Goal: a c-axis phonon-limited electron mobility at 300 K of 64 cm²/(V s) (within 6 cm²/(V s)) for BaAlGeH (P3m1), reached by changing the pressure. Calculations were done with PBEsol in Quantum ESPRESSO 7.5. For the mobility, the bands were fitted to HSE06 in VASP, and the electron–phonon couplings come from a GGA in Quantum ESPRESSO. Runs were only possible at 0, 2, 4 and 8 GPa.

A first run was made at 0 GPa and gave 46 cm²/(V s). After the first run at the end of the range gave too low a value, the only settings left were on one side of it. We ran 2 GPa next. The result was 62 cm²/(V s). The value was within the tolerance, so we stopped after two runs.